This search goes through 16 crystals of space group R3m one at a time, calculating the maximum zone-centre phonon frequency without LO shift with PBEsol in the unnamed plane-wave code, until one reaches 377 cm⁻¹ within 20 cm⁻¹. Earlier calculations give the bulk modulus of each candidate:

```
candidate   bulk modulus (GPa)
Tl3SbSe3                  22.9
TiTaC                    198.4
In4SbAs2P                 53.5
Ga7Sb3As4                 59.5
CuGeAsSe                  72.2
Ga3In2P5                  75.5
AgInTe2                   42.7
In7Sb3As4                 48.8
Al7Sb3As4                 62.3
Zn5Te2Se2S                59.2
GaAlN2                   153.2
HfVWC2                   253.5
TiNbMoC2                 244.0
V2AlC                    182.9
ZrNbC                    170.9
Al7As6P                   74.2
```

For crystals of space group R3m, earlier results show that a higher bulk modulus mostly goes with a higher maximum zone-centre phonon frequency without LO shift. The choice of candidate follows this.

1. The search starts with Zn5Te2Se2S, giving 307 cm⁻¹.
2. Below the target, hence a higher bulk modulus: Ga3In2P5, with 75.5 GPa, gives 373 cm⁻¹.

So this is the one, and the search is complete after two runs.